The aim was to find the pressure at which the minimum direct gap of Se2C (P4_2/mnm) reached 2.82 eV, within 0.05 eV. This was answered with HSE06+D3 calculations in VASP. No runs were possible between or beyond the listed settings, which were 0, 1, 2, 3 and 4 GPa.

At 0 GPa, the first run gave 3.28 eV. After the first run at an extreme setting gave a value that was too high, the search was limited to settings on one side. The result for 1 GPa was 2.81 eV. Target met: 2.81 eV at 1 GPa, after two runs.